## Maximum zone-centre phonon frequency without LO shift of SnO2 (rutile) as a function of pressure

We search for the pressure that brings the maximum zone-centre phonon frequency without LO shift of SnO2 (rutile) to 804.15 cm⁻¹. The tolerance is 3.00 cm⁻¹. All runs use PBEsol in GPAW. Runs are possible only at 0, 4, 8 and 12 GPa.

The search begins with a run at 0 GPa, which gives 736.55 cm⁻¹. The first run sat at the edge of the available settings. Its value came out too low. All remaining candidates lie on one side, and 8 GPa is next. It yields 784.54 cm⁻¹.

By a linear estimate, the target lies at about 11.3 GPa. The next run is at 12 GPa, the nearest available setting. It yields 806.03 cm⁻¹. The tolerance is met, so the search ends. It took three runs in total.